# Selection of a candidate from films with (111) faces that contain copper on the basis of surface energy

Which of 8 films with (111) faces that contain copper has a surface energy of 0.92 J/m² within 0.03 J/m²? To answer this, candidates were calculated one after another using PBEsol as implemented in GPAW 26.7.0. The mean nearest-neighbour distance of each candidate, as known from earlier calculations, is listed in the table below.

```
candidate,crystal structure,film,mean nearest-neighbour distance (Å)
Ta3Cu(111),Cu3Au type,7.0 Å,2.7758
CoCu2(111),fluorite,15.6 Å,2.3311
Al3Cu(111),Cu3Au type,6.7 Å,2.6908
Cu(111),fcc,8.3 Å,2.5051
Cu3Ag(111),Cu3Au type,4.3 Å,2.5358
Cu3Au(111),Cu3Au type,6.4 Å,2.5856
NiCu2(111),fluorite,9.3 Å,2.3062
Cu2O(111),Pn-3m,4.9 Å,1.8352
```

Previous results for films with (111) faces that contain copper show a general tendency for the surface energy to be higher when the mean nearest-neighbour distance is larger, and candidates were chosen with this in mind.

We began with Cu3Ag(111), obtaining a surface energy of 1.36 J/m². Since the result is too high, a candidate with a smaller mean nearest-neighbour distance was selected, namely NiCu2(111) (2.3062 Å), which gives 1.29 J/m². This is too high, so a crystal with a smaller mean nearest-neighbour distance was chosen next: Cu2O(111), with a mean nearest-neighbour distance of 1.8352 Å. It gives 0.89 J/m². The calculation for Cu2O(111) yields 0.89 J/m², satisfying the target. This concluded the search after three runs.